The question addressed is at which pressure the mean nearest-neighbour distance of LaP (rock salt) reaches 2.96 Å, within 0.01 Å. This is answered by PBEsol calculations in Quantum ESPRESSO 7.5. Only the settings 0, 2, 4 and 8 GPa are available for the runs.

A first run was made at 0 GPa, giving 2.99 Å. The result so far is too high. Given that pressure usually brings the atoms closer together, the appropriate next setting is 2 GPa, and the value obtained with it is 2.96 Å. This agrees with the target of 2.96 Å within the tolerance. The search is therefore completed, after two runs.